# Finding the strain along [001] under uniaxial stress that gives ZrHfSe4 (I-4m2) a specified uniaxial stress

This problem asks for the strain along [001] under uniaxial stress that brings the uniaxial stress of ZrHfSe4 (I-4m2) to -1.509 GPa, within 0.100 GPa. Each run is a PET-OMat-S+D3(BJ) calculation in UPET 0.3.1. Calculations can be carried out only at the following settings: -3, -1.5, +1.5 and +3 %.

A first run is made at +1.5 %. It gives 0.596 GPa. It is known that more stretching needs more tensile stress. As the value so far is too high, the next setting lies on the side this indicates, and the run at -1.5 % gives -0.703 GPa. Drawing a straight line through the last two points puts the target near -3.4 %. The next run is therefore made at -3 %, the nearest available setting, and gives -1.533 GPa. This result is acceptable within the tolerance, which ends the search.

For reference, all runs are collected in the following table in the sequence in which they were made.

| strain (%) | uniaxial stress (GPa) |
|---|---|
| 1.5 | 0.596 |
| -1.5 | -0.703 |
| -3 | -1.533 |